This search covers 16 crystals that contain nitrogen, and the aim is an elastic constant C11 of 117.32 GPa within 10.00 GPa. Candidates are calculated one by one with MACE-MPA-0 in MACE. Each candidate's formation energy, known from earlier calculations, appears in the following table.

```
candidate          formation energy (eV/atom)
NbCrCN (P4/mmm)                       -0.4492
Ta2NbN3 (R32)                         -1.0940
TaCrWN3 (P-6)                         -0.4067
NbAlN2 (R-3m)                         -0.9912
Zr2HfN3 (I4/mmm)                      -1.7702
HfNbN (P3m1)                          -1.1173
Sc2AlGaN4 (P3m1)                      -1.2790
AlN (Pa-3)                            -1.0914
Mg4SiSn3N8 (P3m1)                     -0.4695
TiVN2 (P-3m1)                         -1.2526
In5P3N2 (R3m)                          0.0186
Al4Sb2AsN (R3m)                       -0.1893
Ga2AsN (P3m1)                         -0.1431
ScInN2 (P4/mmm)                       -0.8030
Sc5Ga2N7 (R-3m)                       -1.4105
TaV2CN2 (P3m1)                        -0.6678
```

Guiding the choice is a trend seen in earlier results for crystals that contain nitrogen, where a higher formation energy mostly goes with a lower elastic constant C11.

Starting with Sc5Ga2N7, the calculation gives 398.07 GPa. Since the result is above the target, the next candidate has a higher formation energy. The choice is Mg4SiSn3N8 (-0.4695 eV/atom), which gives 217.05 GPa. With the result too high, Ga2AsN is chosen for its higher formation energy of -0.1431 eV/atom. It yields 114.57 GPa. Here the search stops, since this crystal meets the target within the tolerance.